Calculations with PBE in GPAW determine the share of Li replaced by Na that brings the volume per atom of LiC (Immm) to 13.520 Å³ within 0.300 Å³. Runs are possible only at 0, 25, 50, 75 and 100 %.

Starting at 100 %, the result is 17.914 Å³.
With the value from the extreme setting too high, the search moves inward to 75 %, which gives 16.575 Å³.
A straight line through the last two runs reaches the target at about 18 %. The nearest available setting, 25 %, gives 13.493 Å³.
That matches 13.520 Å³ within tolerance, and the search stops here, after three runs.

Below are all runs, in the order they were made.

| share replaced (%) | volume per atom (Å³) |
|---|---|
| 100 | 17.914 |
| 75 | 16.575 |
| 25 | 13.493 |